At which biaxial strain in the (110) plane does the Poisson's ratio of ZnSe (zinc blende) reach 0.292, within 0.002? This is answered by calculations with PBEsol in Quantum ESPRESSO 7.5. Within this protocol, a run can be made at each of 0, +1, +2 and +3 %, and at no setting outside this list.

Starting at 0 %, the result is 0.310.

The value obtained at the extreme setting used first is too high. This leaves only the settings on one side to be examined, beginning with +2 %, for which the calculation gives 0.291. The result lies close enough to the target of 0.292, and the search stops after two runs.